### The Young's modulus of elemental crystals and the choice of a crystal

The task is to find which of 12 elemental crystals has a Young's modulus of 97.21 GPa, within 5.00 GPa. The Young's modulus is calculated with SevenNet-l3i5 in SevenNet, one candidate at a time.

The table below lists the volume per atom of each candidate, as known from earlier calculations.

```
candidate	volume per atom (Å³)
Al (hcp)	16.48
Ta (bcc)	18.33
Mo (bcc)	15.95
C (diamond)	5.69
Fe (bcc)	11.48
Sb (Pm-3m)	30.04
Ti (fcc)	17.33
Ti (P6/mmm)	17.01
Tc (fcc)	14.64
Bi (Pm-3m)	35.18
Te (Pm-3m)	32.67
Ca (fcc)	42.28
```

Among elemental crystals, a larger volume per atom has mostly gone together with a lower Young's modulus in earlier results, and the search makes use of this.

We begin with Tc and obtain 152.05 GPa.

The result lies above the target. We therefore turn to a crystal with a larger volume per atom, namely Ti (P6/mmm) (17.01 Å³), and obtain 50.52 GPa.

The two latest results, taken on a straight line, point to a volume per atom of roughly 15.92 Å³. We choose Mo, whose volume per atom of 15.95 Å³ is the nearest remaining, and obtain 94.63 GPa.

This crystal is therefore the one we were looking for.